To find the biaxial strain in the (010) plane at which TiWO4 (Cmmm) has a density of states near the Fermi level of 0.601 states/eV per atom (within 0.005 states/eV per atom), I ran a series of LDA calculations in GPAW 26.7.0. Structural relaxation was carried out separately, with PBE, prior to these calculations. Calculations can only be run at the following settings: -2, -1, 0, +1 and +2 %.

At 0 %, the calculation gives 0.616 states/eV per atom.
That is too high, and a single run does not show which way to go, so the next run was at +2 %. It gave 0.681 states/eV per atom.
This took the value further from the target. A run on the other side, at -1 %, gave 0.592 states/eV per atom.
Neither -1 % nor 0 % gives a result within the tolerance, although the target of 0.601 states/eV per atom lies between their results and the two are neighbouring settings. The search therefore ends with no match. The better of the two is -1 %, at 0.592 states/eV per atom, and a straight line between the results would meet the target near -0.6 %.